# Locating a crystal with a set density among crystals of space group P-62m

Which of 12 crystals of space group P-62m has a density of 2.810 g/cm³, within 0.300 g/cm³? Candidates are run in turn with PBEsol in VASP. For guidance, the mean atomic mass of each candidate is known and tabulated here.

| candidate | mean atomic mass (u) |
|---|---|
| Cu2Ge | 67 |
| Re3Sb2S3 | 112 |
| NbN | 53 |
| Re3As2S3 | 101 |
| Co2Si | 49 |
| Mg5In | 39 |
| LaInAu | 150 |
| SrP | 59 |
| Re3P2S3 | 90 |
| ScCdSn | 92 |
| Mg4AsBr5 | 57 |
| HfRuB | 97 |

Among crystals of space group P-62m, a higher mean atomic mass has mostly gone with a higher density in earlier results, and the search uses this to choose the next candidate. First candidate: Re3Sb2S3. Calculated density: 10.514 g/cm³. Too high. Moving to a lower mean atomic mass, Mg5In (39 u) is calculated and yields 2.929 g/cm³. This is the crystal that was looked for, and the search ends.